## Finding the biaxial strain in the (0001) plane that gives ScGe2SbTe5 (P3m1) the wanted volume per atom

Goal: find the biaxial strain in the (0001) plane at which the volume per atom of ScGe2SbTe5 (P3m1) is 30.22 Å³, give or take 0.04 Å³. The calculations are done with rVV10 in the unnamed code. The available settings are -2.4, -1.6, -0.8 and 0 %, and no others can be run.

The first run, at −2.4 %, gives 29.64 Å³.

Running −0.8 % next gives 30.23 Å³. The choice of side comes from the fact that stretching a crystal usually gives it more volume, and the value before it was too low.

The target of 30.22 Å³ is met within the tolerance, and the search ends here.